### The uniaxial stress of ZnCdTeSe (Pmm2) as a function of the strain along [010] under uniaxial stress

At which strain along [010] under uniaxial stress does the uniaxial stress of ZnCdTeSe (Pmm2) come to 0.462 GPa, within 0.100 GPa? This question is answered here with PBE+D4 calculations in CP2K. Only the settings -2, -1, +1 and +2 % were available for the runs.

Starting at +2 %, the calculation returns 0.994 GPa.

Physics gives a clear hint here: more stretching needs more tensile stress. With the value too high, the next setting to try was −1 %, and it produced −0.506 GPa.

A linear estimate from the last two runs puts the target near +0.9 %, so I chose the nearest available setting, +1 %, where the result is 0.513 GPa.

That is within the tolerance, so this run concluded the search.